Identifying a candidate with the required density among crystals of space group P3m1

Using VASP 6.6.1 with rev-vdW-DF2, the density is calculated for candidates from 13 crystals of space group P3m1, one at a time, until one reaches 4.52 g/cm³ within 0.10 g/cm³. For each candidate, the mean atomic mass is available in advance, as follows.

```
candidate   mean atomic mass (u)
In2Pb3S6                      95
HfSeS                         97
Si3Ge2PbC2                    58
InGeBi3Te7                   142
VPtSe2S2                      78
Pt3ReSe7S                    113
GaInS2                        62
In4SeS                        95
Si5GeSnC5                     33
Si4GeSnC4                     35
Ge3TeSeS                      76
ZrGaIn7Se7                    95
In4TeSe2S                     97
```

Among crystals of space group P3m1, a higher mean atomic mass has mostly gone with a higher density in earlier results. This trend is used to choose which candidate to try. The search starts with InGeBi3Te7, which gives 7.23 g/cm³. The result lies above the target. The next choice, VPtSe2S2, has a lower mean atomic mass of 78 u and gives 6.69 g/cm³. Since the result is above the target, Si5GeSnC5 is chosen next for its lower mean atomic mass of 33 u. Its result is 4.17 g/cm³. Drawing a straight line through the two latest results gives a mean atomic mass of about 39 u. Si4GeSnC4, with 35 u, is the nearest of those remaining and gives 4.35 g/cm³. This is too low, so a crystal with a higher mean atomic mass comes next: Si3Ge2PbC2, whose mean atomic mass is 58 u. It gives 5.77 g/cm³. No crystal meeting the requirement was identified. The results gathered so far, together with the selection rule, indicate a mean atomic mass in the range 35 u to 58 u. There is no untried candidate in that range. Of the crystals examined, Si4GeSnC4 came nearest, at 4.35 g/cm³.